At what share of Hf replaced by Ti does HfSe2 (CdI2 type) reach a band gap of 0.73 eV, to within 0.06 eV? Calculations with HSE06+D3(BJ) in VASP can settle this. The crystal structures were relaxed beforehand with r2SCAN+D3(BJ), not with the method used for these values. You can't pick an arbitrary value here. Runs are possible only at 0, 25, 50 and 100 %.

Starting at 50 %, the run gives 0.47 eV. Too low, but a single run doesn't show the trend. A second run at 100 % gives 0.00 eV. A straight line through the last two runs reaches the target at about 22 %. The nearest available setting is 25 %, which gives 0.76 eV. The result is within the tolerance around the target, which ends the search after three runs.